How the pressure changes the mean nearest-neighbour distance of Ag (R-3m)

Here is our question. At which pressure does the mean nearest-neighbour distance of Ag (R-3m) reach 2.886 Å, within 0.003 Å? We answer it with r2SCAN calculations in VASP 6.6.1. Only the following settings can be chosen for a run: 0, 2, 4 and 8 GPa.

The first run is at 4 GPa. It gives 2.868 Å. The current value is too low. Here the physics helps, since pressure usually brings the atoms closer together. The next setting is therefore 0 GPa. It gives 2.901 Å. Let us use a straight line through the last two results. It suggests about 1.8 GPa. The closest setting we can run is 2 GPa. The result there is 2.884 Å. This is within the tolerance. So the search stops here.

Every run we made so far appears in the table below. The runs are listed from first to last.

| pressure (GPa) | mean nearest-neighbour distance (Å) |
|---|---|
| 4 | 2.868 |
| 0 | 2.901 |
| 2 | 2.884 |